## The share of Si replaced by Ge at which CoSi (P2_13) reaches a target density

The question here is which share of Si replaced by Ge sets the density of CoSi (P2_13) to 8.6 g/cm³, within 0.1 g/cm³, and we answer it with SevenNet-l3i5+D3(BJ) calculations in SevenNet. Calculations are possible at 0, 25, 50, 75 and 100 % and at no intermediate or further settings.

The search begins at 0 %, where the result is 6.9 g/cm³. A first result below the target at the outermost setting leaves only one direction open. The search therefore turns to 25 % and finds 7.5 g/cm³. From a linear estimate through the last two runs, the target lies at about 71 %. The closest setting we can use is 75 %, which gives 8.6 g/cm³. The result meets the target within the tolerance, and the search stops after three runs.

The following table summarises all of these runs in the sequence in which they are carried out.

| share replaced (%) | density (g/cm³) |
|---|---|
| 0 | 6.9 |
| 25 | 7.5 |
| 75 | 8.6 |